For H4C9N2O (C2/m), we need the pressure at which its minimum direct gap comes to 1.68 eV within 0.01 eV. We find it with r2SCAN+D3(BJ) runs in the unnamed plane-wave code. The available settings are 0, 0.5, 1, 1.5 and 2 GPa, and runs are limited to these.

Starting at 0 GPa, the calculation yields 1.77 eV. Since the opening run used a limiting setting and its value was too high, only one side is left to try. Running 1 GPa next gives 1.68 eV. Since this falls within the tolerance, no further run is needed.